Tuning the volume per atom of HfSe2 (CdI2 type) by biaxial strain in the (0001) plane

The goal is a volume per atom of 24.8 Å³ for HfSe2 (CdI2 type), within 0.1 Å³. We vary the biaxial strain in the (0001) plane and calculate with MACE-MPA-0+D3(BJ) in MACE. Calculations are available only at 0, +1, +2 and +3 %.

Run one uses 0 % and gives 23.9 Å³.
The current result is too low. It is known that stretching a crystal usually gives it more volume. The search therefore moves to +2 %, which gives 24.8 Å³.
The target is reached within the tolerance. In total, two runs were made.